## Screening crystals that contain selenium for a target minimum direct gap

The task is to find, among 15 crystals that contain selenium, one whose minimum direct gap is 1.426 eV, within 0.090 eV. I calculate candidates one by one with LDA in CP2K. For the structures, I rely on relaxations done with r2SCAN before the present calculations.

Here is the known mean atomic mass of every candidate.

```
candidate             mean atomic mass (u)
MgCu2SiSe4 (Pmn2_1)                   61.9
Zn2CdSeS2 (I-4m2)                     64.4
In2Se3 (P6_1)                         93.3
CaSe (rock salt)                      59.5
LaSeF (P6_3/mmc)                      79.0
Cd2SeS (I2_12_12_1)                   84.0
Rb2Se (antifluorite)                  83.3
SnSeS (Imma)                          76.6
Mg5SeS4 (Imm2)                        32.9
GaIn3Te2Se2 (C2)                     103.4
Na3SbSeS3 (R3m)                       45.7
MgZn2Se3 (P3m1)                       65.3
Zn5Se2S3 (I-4m2)                      58.1
Pb5Se2S3 (R-3m)                      129.0
CaMg2ZnCd2Se6 (Cm)                    71.1
```

The choice follows a trend from earlier results for crystals that contain selenium: a higher mean atomic mass mostly comes with a smaller minimum direct gap.

First comes Mg5SeS4. Its minimum direct gap is 2.569 eV.

Too high, so I move to a higher mean atomic mass. MgZn2Se3 has 65.3 u and comes out at 1.259 eV.

A linear estimate places the target at a mean atomic mass near 61.2 u. Among the remaining crystals, MgCu2SiSe4 with 61.9 u is closest. It gives 0.688 eV.

MgCu2SiSe4 goes the wrong way, contrary to the rule of thumb. The mean atomic mass alone does not decide the result. Since the result lies below the target, I pick Na3SbSeS3, whose mean atomic mass is lower at 45.7 u. It gives 1.575 eV.

Going by a straight line through the last two results, the target lies near a mean atomic mass of 48.4 u. The closest remaining candidate is Zn5Se2S3, at 58.1 u, which gives 1.418 eV.

This lies within the tolerance, so the search ends with this crystal after five runs.